This part of the data set records a search for the biaxial strain in the (0001) plane that brings the band gap of Al5InN6 (P3m1) to 1.489 eV, to within 0.020 eV, using calculations with LDA in GPAW. Runs can be carried out at -2.4, -1.6, -0.8 and 0 % and at no other settings.

The search begins at 0 %, where the result is 1.597 eV. The search began at one end of the settings, where the result turned out too high. Only one direction was left open after that, and the following run, at −1.6 %, gave 1.437 eV. Drawing a straight line through the two most recent results puts the target at about −1.08 %. The closest setting that can be used is −0.8 %, which gives 1.521 eV. No available setting gives a result within the tolerance of the target. The two neighbouring settings −1.6 % and −0.8 % bracket 1.489 eV, and the closer of them, −0.8 %, gives 1.521 eV. A straight line between their results would reach the target at about −1.10 %.